GeSn (zinc blende): thickness of a hydrogen-capped film with (110) faces required for a given ionisation energy

At which thickness of a hydrogen-capped film with (110) faces does the ionisation energy of GeSn (zinc blende) come to 5.1 eV, within 0.1 eV? This is determined by calculations with rev-vdW-DF2 in VASP. The geometries were taken from a previous relaxation with PBE. The search is confined to 4.4, 6.6, 8.8 and 11 Å, since runs are possible at these settings only.

The first run, at 11 Å, gives 4.6 eV. Setting 6.6 Å was chosen next. The first run, at the end of the available range, had given a value below the target, which leaves only settings on one side. The run with 6.6 Å gives 4.8 eV. The last step went the right way but not far enough. The next run, at 4.4 Å, gives 5.1 eV. This agrees with the target within tolerance, which ends the search.